The aim is to find, among 10 crystals that contain tantalum, one whose mean nearest-neighbour distance is 2.020 Å to within 0.020 Å. Each candidate is calculated in turn with vdW-DF, using SIESTA 5.4.2.

For every candidate, the mean atomic mass is known in advance. Here they are:

```
candidate                  mean atomic mass (u)
Ta3NbO10 (Cm)                                57
TiTaO4 (Pmn2_1)                              49
KTaO3 (cubic perovskite)                     54
MgTaO3 (cubic perovskite)                    51
YTaO4 (P2/c)                                 56
Li2TaNbO6 (R-3)                              38
Ta2Nb4C3N3 (P3m1)                            68
TaCo3 (Cu3Au type)                           89
Ta2S5 (Cmmm)                                 75
TaVW2 (Pmmm)                                150
```

To pick the next candidate, it helps that in earlier results for crystals that contain tantalum, those with a higher mean atomic mass mostly had a larger mean nearest-neighbour distance.

The first candidate is MgTaO3, and its mean nearest-neighbour distance comes out as 2.177 Å.

Being too high, this points towards a lower mean atomic mass. The candidate Li2TaNbO6, with a mean atomic mass of 38 u, gives 2.016 Å.

That matches the target of 2.020 Å, and the search ends after two runs.